For Sc3In2N5 (R-3m), the question is which biaxial strain in the (0001) plane gives a maximum zone-centre phonon frequency without LO shift of 596 cm⁻¹, to within 2 cm⁻¹. It is answered with PBE calculations in the unnamed plane-wave code. Only the following settings can be calculated: -1.5, -0.75, 0, +0.75 and +1.5 %.

First run: 605 cm⁻¹ at 0 %. This lies above the target, and one point gives no direction. A second run at +1.5 % returns 585 cm⁻¹. A straight line through the last two runs reaches the target at about +0.68 %. The nearest available setting is +0.75 %, which gives 595 cm⁻¹. That is close enough to 596 cm⁻¹, and the search finishes here.